Sought is the strain along [11-20] under uniaxial stress at which BN (P6_3/mmc) has a band gap of 3.452 eV (within 0.005 eV). Calculations with GFN1-xTB in tblite are used for this. The runs are restricted to -3, -2, -1 and 0 %.

The search is started at 0 %, where 3.349 eV results. Too low a value was returned by the first run, made at an extreme setting. This left settings on a single side, of which -1 % was taken next. It gave 3.378 eV. A straight line through the last two runs reaches the target at about -3.6 %. The nearest available setting, -3 %, gives 3.454 eV. Since the tolerance is satisfied, the search stops at this point, after three runs.

The runs described in this section are listed below in chronological order.

```
strain (%)	band gap (eV)
0	3.349
-1	3.378
-3	3.454
```